## Strain along [110] under uniaxial stress as a control parameter for the uniaxial stress of Si2GeSn (P-4m2)

Calculations with GFN1-xTB in tblite 0.8.0 are used to locate the strain along [110] under uniaxial stress at which Si2GeSn (P-4m2) has a uniaxial stress of −0.9 GPa, within 0.1 GPa. Calculations are available only at -1.6, -0.8, +0.8 and +1.6 %.

The initial run is made at +1.6 % and gives 1.0 GPa.
It is known that more stretching needs more tensile stress. Given a result that is too high, the search continued with −0.8 %, which gave −0.5 GPa.
A straight line through the last two runs reaches the target at about −1.44 %. The nearest available setting is −1.6 %, which gives −0.9 GPa.
With this result inside the tolerance, the search is complete.